This report follows a search among 8 crystals of the WC type that contain platinum. The target is a lattice parameter c of 4.87 Å within 0.02 Å, and we calculate each candidate with MACE-MPA-0 in MACE 0.3.16.

Each candidate comes with a known mean atomic mass, listed below.

```
candidate  mean atomic mass (u)
CoPt                      127.0
AgPt                      151.5
LiPt                      101.0
FePt                      125.5
CuPt                      129.3
AuPt                      196.0
NiPt                      126.9
PtRu                      148.1
```

The choice follows a trend from earlier results for crystals of the WC type that contain platinum: where the mean atomic mass is higher, the lattice parameter c is mostly larger.

We start with CoPt, which gives 4.28 Å. The last value lies below the target, so the next candidate needs a higher mean atomic mass. We choose AuPt (196.0 u), which gives 4.88 Å. This is the crystal in question, and the search ends after two runs.